# A target Fermi velocity among crystals of space group P4/mmm

Among 9 crystals of space group P4/mmm, the task is to identify a crystal whose Fermi velocity equals 10.9 ×10⁵ m/s within 0.3 ×10⁵ m/s. Each candidate in turn is calculated with vdW-DF in SIESTA 5.4.2. The crystal structures used here had been relaxed beforehand with PBEsol.

The known values of the mean atomic mass for the candidates are collected in the following table.

```
candidate  mean atomic mass (u)
Ti2ZnPd                   66.88
Ti2ZnPt                   89.05
FeNi                      57.27
ZnCdPt2                  141.99
CoPd                      82.68
LaZnPt2                  148.61
ZnAgPt2                  140.85
Ti2ZnAg                   67.25
ZnTlPt2                  164.98
```

Among crystals of space group P4/mmm, earlier results show that those with a higher mean atomic mass mostly also have a higher Fermi velocity. This trend guided the choice of candidates.

Starting with FeNi, the calculated Fermi velocity is 4.7 ×10⁵ m/s.

As this is below the target, the next candidate is ZnCdPt2, whose mean atomic mass of 141.99 u is higher. Its calculation yields 10.9 ×10⁵ m/s.

The result agrees with the target of 10.9 ×10⁵ m/s within the tolerance, and the search among the crystals ends here.